## Screening crystals that contain oxygen for a target effective hole mass

We search 12 crystals that contain oxygen for a crystal whose effective hole mass is 0.6 mₑ to within 0.1 mₑ. Each candidate is calculated separately with PBE+D3(BJ), using SIESTA 5.4.2. The structures were not relaxed with the method used for these calculations. They come from an earlier relaxation with PBEsol. The following table collects the band gap of the candidates, as obtained in earlier calculations.

```
candidate  structure  band gap (eV)
Al2O3           C2/m          4.584
La2AlGaO6     P4/mcc          3.489
InGaZnO4         R3m          1.353
MgZn2CdO4         Cm          0.879
Mg2Zn2OF6       Pmmn          4.064
La2AlGaO6     P4/mbm          3.538
ZnCdSn2O6         R3          1.335
La8Se7SO4         P1          2.108
Mg2Hg2OF6       Pmmn          2.148
Mg2SiGeO6         Cc          3.582
La2Se2O       P2_1/c          2.097
Mg2SiO4        P-3m1          4.761
```

We can use a trend from earlier results for crystals that contain oxygen: those with a larger band gap mostly show a larger effective hole mass.

Mg2Zn2OF6 is the first candidate. Its result is 2.7 mₑ. Since the result is above the target, the next candidate should have a smaller band gap. We choose La2Se2O (2.097 eV), which gives 0.8 mₑ. Because the last result is too high, the next choice is InGaZnO4, a crystal with a smaller band gap (1.353 eV). It gives 1.1 mₑ. This goes against the rule: InGaZnO4 is further from the target, not closer. The band gap evidently does not decide everything, and the search goes on. Because the last result is too high, the next choice is MgZn2CdO4, a crystal with a smaller band gap (0.879 eV). It gives 0.6 mₑ. This crystal meets the target within the tolerance, and no further candidates need to be checked.